## Tuning the volume per atom of ScAs (rock salt) by biaxial strain in the (001) plane

For ScAs (rock salt), the question was at which biaxial strain in the (001) plane its volume per atom would equal 20.824 Å³, to within 0.070 Å³. Runs with r2SCAN in the unnamed code were made to answer it. Runs were possible at -2, -1, 0, +1 and +2 % and at no intermediate or further settings.

A first run was made at 0 % and gave 20.510 Å³. Because stretching a crystal usually gives it more volume, and the value obtained so far was too low, the appropriate next setting was +1 %. It gave 20.852 Å³. This met the target within the tolerance, which concluded the search.